The aim was to find the shear strain between [001] and [110] for which the band gap of MgO (rock salt) equals 6.50 eV within 0.01 eV. All runs used HSE06 in the unnamed code. Calculations are available only at the following settings: 0, +1.8, +3.6 and +5.4 %.

We began at +5.4 %, which yields 6.33 eV. The first run used the extreme setting and returned a value that was too low. This left settings on a single side of it, of which +1.8 % was tried next. The result was 6.49 eV. With the target of 6.50 eV reproduced within the tolerance, the search is complete.